This entry follows a search through 12 films that contain sodium for an electron affinity of 3.534 eV, within 0.100 eV. Each candidate is calculated in turn with PBEsol, using VASP. Earlier calculations have already provided the band gap for all candidates. They are:

| candidate | crystal structure | film | band gap (eV) |
|---|---|---|---|
| NaSbO2(001) | C2/c | 10.9 Å | 1.524 |
| NaZnP(100) | P4/nmm | 12.0 Å | 0.753 |
| NaLiCl2(11-20) | R-3m | 11.3 Å | 4.755 |
| KNaI2(11-20) | R-3m | 7.1 Å | 3.226 |
| NaZnAs(100) | P4/nmm | 10.3 Å | 0.175 |
| Na2Li3F5(001) | – | 10 Å, Na at the surface | 5.677 |
| NaLi2H3(10-10) | P-3m1 | 10.5 Å | 2.162 |
| Na3PSeS3(001) | – | 14 Å, Se at the surface | 2.147 |
| Cs2NaFeF6(110) | Fm-3m | 6.1 Å | 1.415 |
| NaNO2(010) | Imm2 | 8.1 Å | 1.773 |
| NaVO3(001) | C2/c | 5.5 Å | 3.206 |
| NaNbO3(10-11) | R-3 | 13.3 Å | 3.843 |

Among films that contain sodium, a larger band gap has mostly gone with a smaller electron affinity in earlier results, and the search uses that as a guide.

1. The first candidate is NaLi2H3(10-10), with an electron affinity of 1.337 eV.
2. Since that is too low, we pick NaZnAs(100), whose band gap is smaller at 0.175 eV. Its result is 3.525 eV.

This crystal is the one we were after, and the search ends.